Finding the pressure at which FeNi (P4/mmm) reaches a target density

At which pressure does the density of FeNi (P4/mmm) reach 9.261 g/cm³, within 0.008 g/cm³? Calculations with EAM in LAMMPS are used to find it. The choice of setting is restricted to 0, 1.5, 3 and 6 GPa.

Run 1, at 6 GPa: 9.370 g/cm³. The result so far is too high, and pressure raises the density. This points to 1.5 GPa. Result: 9.256 g/cm³. This matches the target within tolerance. Two runs in total. For exactly 9.261 g/cm³, interpolation between the runs gives about 1.70 GPa.